Finding the thickness of a film with (110) faces that gives WSi2 (I4/mmm) a desired density of states near the Fermi level

For WSi2 (I4/mmm), the thickness of a film with (110) faces is sought at which its density of states near the Fermi level comes to 0.465 states/eV per atom, within 0.008 states/eV per atom, by means of PBE calculations performed with SIESTA 5.4.2. The calculations start from crystal structures that had already been relaxed with PBEsol. Calculations are available only at 6.8, 9.1, 11.3 and 13.6 Å, so the answer can be given only in terms of these settings.

At 11.3 Å, the initial run produces 0.442 states/eV per atom. Since the result is too low and the direction of change is not yet known, a second run is carried out at 6.8 Å, which yields 0.682 states/eV per atom. The target is now enclosed by the runs at 6.8 Å and 11.3 Å, so the next calculation is made at 9.1 Å, in between, and it returns 0.462 states/eV per atom. This lies within the tolerance of the target, and the search therefore ends here.